For GaInP2 (R3m), the task is to tune the biaxial strain in the (0001) plane until the volume per atom is 23.234 Å³, within 0.080 Å³. Each setting is calculated with PBEsol in VASP 6.6.1. The setup allows runs at -1.5, 0, +1.5 and +3 % only, and nothing in between.

The search begins at 0 %, with a result of 22.703 Å³.

Our current value was too low. Physics helps here: stretching a crystal usually gives it more volume. That fixes the side of the next setting, +3 %, and the run there gave 23.723 Å³.

From a linear estimate through the last two points, the target lies near +1.6 %. We ran the closest available setting, +1.5 %, and obtained 23.212 Å³.

The value is within the tolerance, and we stopped the search at this point, after three runs in total.